Finding the biaxial strain in the (001) plane that gives GdRu2Ge2 (I4/mmm) a chosen mean nearest-neighbour distance

We want the biaxial strain in the (001) plane at which GdRu2Ge2 (I4/mmm) has a mean nearest-neighbour distance of 2.5824 Å. A deviation of up to 0.0006 Å is acceptable. The calculations use PBEsol in VASP. Runs are available only at -1, -0.5, 0, +0.5 and +1 %.

At 0 %, the first run yields 2.5808 Å. At this point the value is too low. A known fact helps here: stretching a crystal usually moves its atoms apart. It points the search toward +0.5 %. The value for +0.5 % is 2.5825 Å. The result is close enough to 2.5824 Å. The search is complete after two runs. Interpolation gives about +0.471 % as the setting for exactly 2.5824 Å.